**Locating a required band gap among crystals of space group P1 that contain arsenic**

Calculations with PBE in VASP are used to find which of 10 crystals of space group P1 that contain arsenic has a band gap of 0.5 eV to within 0.1 eV, treating one candidate at a time.

Values of the mean nearest-neighbour distance from earlier calculations are available for all candidates and are collected below.

```
candidate	mean nearest-neighbour distance (Å)
Al5Ga3Sb7As	2.634
AlGa3Sb2As2	2.542
TaNb3As3P	2.587
In4AsPO10	1.840
Nb8As5P3	2.578
Al5Sb2AsP2	2.463
Al6GaInB4As12	2.260
In5AsP3N	2.438
In4Sb2AsP	2.683
AlGa3In2As3P3	2.448
```

Among crystals of space group P1 that contain arsenic, earlier results indicate that a larger mean nearest-neighbour distance mostly goes with a smaller band gap. The search uses this as a guide.

Beginning with In5AsP3N, the calculation yields a band gap of 0.0 eV.

The result lies below the target. Moving to a smaller mean nearest-neighbour distance, the next candidate is Al6GaInB4As12 (2.260 Å), which gives 0.5 eV.

This satisfies the tolerance, so the crystal is the one sought. The search required two runs in total.